### Finding a crystal with a given formation energy among crystals that contain strontium

Here the task was to find, among 13 crystals that contain strontium, a crystal with a formation energy of -1.932 eV/atom (tolerance 0.100 eV/atom). We worked through them one by one with PBE calculations in VASP.

Here is the volume per atom for each candidate, as known from earlier calculations.

| candidate | structure | volume per atom (Å³) |
|---|---|---|
| BaSrRu2O6 | P4/mmm | 12.9 |
| SrCa2Cr6Ge6 | Immm | 18.7 |
| SrCu2Sb2 | P-3m1 | 25.2 |
| SrMnSi2 | I4/mmm | 21.4 |
| SrMg2SnH8 | P-3m1 | 16.6 |
| SrMn3Ni6P5 | P6_3/mmc | 13.1 |
| BaSrHf2S6 | P-6m2 | 25.1 |
| Sr2HfTiO6 | Pmm2 | 13.4 |
| SrZrO3 | R3m | 14.6 |
| SrMnSn2 | I4/mmm | 28.5 |
| Sr5InCo5 | P-6m2 | 25.9 |
| Sr2MnCoO6 | Fm-3m | 11.4 |
| SrRuSe3 | cubic perovskite | 24.7 |

We relied on a trend from earlier results for crystals that contain strontium: a larger volume per atom mostly came with a higher formation energy.

1. First up was SrCa2Cr6Ge6. Its formation energy was -0.189 eV/atom.
2. The value was too high. Next came Sr2MnCoO6, a crystal with a smaller volume per atom (11.4 Å³), and it gave -1.966 eV/atom.

So this crystal was the one, and the search ended.